**Dependence of the density of La2MnSnO6 (C2/m) on the strain along [100] under uniaxial stress**

At what strain along [100] under uniaxial stress does the density of La2MnSnO6 (C2/m) come to 6.811 g/cm³, within 0.006 g/cm³? To find out, calculations were run with PBEsol in VASP. Calculations are available only at the settings -2, -1, 0, +1 and +2 %.

The first run, at +1 %, gives 6.822 g/cm³. It is established that stretching a crystal usually lowers its density. Since the value so far is too high, the search moved to +2 %, where the calculation gave 6.794 g/cm³. Although the target of 6.811 g/cm³ lies between the results for +1 % and +2 %, which are adjacent settings, neither result is within the tolerance. Of the two, +1 % comes closest, giving 6.822 g/cm³. Interpolating linearly between them, the target would be reached at about +1.4 %.